Calculations with SevenNet-l3i5+D3(BJ) (SevenNet 0.13.0) were used to establish which pressure brings the density of CsInCl4 (P4_2/nmc) to 3.957 g/cm³, with a tolerance of 0.050 g/cm³. Runs are restricted to 0, 2, 4 and 8 GPa.

The search begins at 4 GPa, where the result is 3.569 g/cm³. The value obtained so far is too low. Since pressure raises the density, the next run uses 8 GPa, which gives 3.935 g/cm³. With this value inside the tolerance, the search is complete.